Finding a target electron affinity among films that contain oxygen

We look for a crystal with an electron affinity of 4.217 eV within 0.200 eV among 10 films that contain oxygen. Each candidate gets its own vdW-DF-cx calculation in SIESTA 5.4.2. The table below lists the mean nearest-neighbour distance for each candidate, taken from earlier calculations.

| candidate | crystal structure | film | mean nearest-neighbour distance (Å) |
|---|---|---|---|
| Li2O(111) | antifluorite | 13.4 Å | 2.034 |
| ZrO2(010) | P2_1/c | 10.5 Å | 2.045 |
| Ta2O5(010) | Cmmm | 6.5 Å | 1.930 |
| GeO2(100) | P4_32_12 | 10.0 Å | 1.787 |
| TiSiO4(010) | Cmmm | 12.6 Å | 1.815 |
| KCaCO3F(11-20) | P-6m2 | 12.9 Å | 1.781 |
| Al2CuAgO4(11-20) | P-6m2 | 4.4 Å | 1.851 |
| Sr2ZnCu2S2O2(100) | I4/mmm | 7.9 Å | 2.250 |
| SiGeO4(010) | Cmmm | 6.2 Å | 1.793 |
| MgO(001) | rock salt | 6.3 Å | 2.123 |

For films that contain oxygen, earlier results link a larger mean nearest-neighbour distance mostly to a smaller electron affinity. We pick candidates with this in mind.

A first calculation for Ta2O5(010) yields 3.706 eV.

We need a smaller mean nearest-neighbour distance and take Al2CuAgO4(11-20), with 1.851 Å. It returns 3.773 eV.

The result falls short of the target. Next comes TiSiO4(010), whose mean nearest-neighbour distance is smaller at 1.815 Å, and it yields 6.596 eV.

To meet the target of 4.217 eV, the wanted crystal should have a mean nearest-neighbour distance between 1.815 Å and 1.851 Å, as the rule and the results so far indicate. No candidate that remains untried lies there. The search ends with Al2CuAgO4(11-20) nearest, at 3.773 eV.